This section searches 9 antimony-doped crystals that contain tellurium for a crystal with a substitution energy of 1.301 eV, to within 0.030 eV. Each candidate in turn is calculated in UPET with PET-OMat-S+D3(BJ). As a starting point, the change in volume per atom of each candidate is taken from earlier calculations and shown in the table.

| candidate | crystal structure | defect | change in volume (%) |
|---|---|---|---|
| Mo2TeS3 | P3m1 | Sb-doped, cell of 24 atoms | -0.141 |
| Ga2In2TeSe3 | P3m1 | Sb-doped, cell of 32 atoms | -0.867 |
| WMo3TeS7 | P3m1 | Sb-doped, cell of 36 atoms | 1.822 |
| Ga4TeSe2S | P3m1 | Sb-doped, cell of 32 atoms | -0.665 |
| Ga4TeSeS2 | P3m1 | Sb-doped, cell of 32 atoms | -0.627 |
| CsAuTe | Pmma | Sb-doped, −2.4% biaxial strain in the (001) plane, cell of 24 atoms | -0.079 |
| Mo4TeSe4S3 | Cm | Sb-doped, cell of 24 atoms | 1.112 |
| W4TeSe7 | P3m1 | Sb-doped, cell of 48 atoms | 0.612 |
| ZnTe | zinc blende | Sb-doped, cell of 32 atoms | 0.056 |

Earlier results for antimony-doped crystals that contain tellurium show that those with a larger change in volume per atom mostly have a higher substitution energy. This trend guides the choice of candidates.

1. We begin with Sb-doped WMo3TeS7, which gives 4.010 eV.
2. Being too high, the value points to a smaller change in volume per atom. Accordingly, Sb-doped Ga4TeSeS2 (-0.627 %) is calculated next, giving 0.945 eV.
3. The linear estimate from the last two results is a change in volume per atom of about -0.343 %. Closest to this among those left is Sb-doped Mo2TeS3 at -0.141 %, giving 0.514 eV.
4. The step to Sb-doped Mo2TeS3 did not bring the value closer to the target, despite the rule of thumb. Evidently the change in volume per atom is not the only factor, and the search proceeds. Being too low, the value points to a larger change in volume per atom. Accordingly, Sb-doped ZnTe (0.056 %) is calculated next, giving 1.288 eV.

This crystal is the one sought, and the search ends after four runs.